The task is to find, among 14 crystals of space group Imm2 that contain phosphorus, a crystal with an estimated Vickers hardness of 19.04 GPa within 0.30 GPa. We use PET-MAD-S 1.6 in UPET and treat the candidates one by one.

The table below lists the mean nearest-neighbour distance for every candidate, taken from earlier calculations.

| candidate | mean nearest-neighbour distance (Å) |
|---|---|
| In3AsPN | 2.4030 |
| Al3P2N | 2.0721 |
| Ga3AsPN | 2.2119 |
| Ga2BP3 | 2.1103 |
| In5As4P | 2.6092 |
| In5SbAs2P2 | 2.6256 |
| In5As3P2 | 2.5888 |
| Al3AsPN | 2.1866 |
| AlGa4P5 | 2.3598 |
| In5SbP4 | 2.5815 |
| Al5SbP4 | 2.4026 |
| Al5As4P | 2.4270 |
| Al3In2As3P2 | 2.4621 |
| B3SbP2 | 2.0042 |

The choice of the next candidate follows a trend seen in earlier results for crystals of space group Imm2 that contain phosphorus: a larger mean nearest-neighbour distance mostly comes with a lower estimated Vickers hardness.

The search starts with Al5SbP4. Its estimated Vickers hardness is 6.32 GPa. The value lies below the target. We therefore choose B3SbP2, with a smaller mean nearest-neighbour distance of 2.0042 Å, and obtain 19.09 GPa. Here the result agrees with the target of 19.04 GPa, which identifies this crystal as the one sought.